Screening barium-doped crystals by substitution energy

The question is which of 11 barium-doped crystals has a substitution energy of 8.4 eV, within 0.3 eV. We calculate the substitution energy one candidate at a time with PBE in VASP. From earlier calculations, the candidates have the following values of distance to the site's neighbours:

```
candidate  crystal structure                      defect  mean distance to neighbours (Å)
ZrFe2PbO6                 R3  Ba-doped, cell of 40 atoms                            2.679
La2O3                  P-3m1  Ba-doped, cell of 30 atoms                            2.752
KNaTiF6                F-43m  Ba-doped, cell of 36 atoms                            2.885
LaAgO2                  R-3m  Ba-doped, cell of 28 atoms                            2.669
Y2TaNbO8                  C2  Ba-doped, cell of 24 atoms                            2.656
Sr2TiRuO6             P4/mmm  Ba-doped, cell of 40 atoms                            2.835
ScN                rock salt  Ba-doped, cell of 32 atoms                            2.504
La4Y2O9                 P3m1  Ba-doped, cell of 45 atoms                            2.547
Sr2HfO4                 Pbam  Ba-doped, cell of 28 atoms                            2.703
RbKH2                   R-3m  Ba-doped, cell of 28 atoms                            2.772
CsHF2                 I4/mcm  Ba-doped, cell of 32 atoms                            2.751
```

Earlier work on barium-doped crystals gives a useful rule of thumb: larger distance to the site's neighbours, mostly lower substitution energy. That is what steers the next pick.

1. First up is Ba-doped ZrFe2PbO6, with a substitution energy of -3.5 eV.
2. That is too low, so we move to a crystal with a smaller distance to the site's neighbours: Ba-doped ScN, at 2.504 Å. It gives 8.3 eV.

So this is the one, and the search ends here.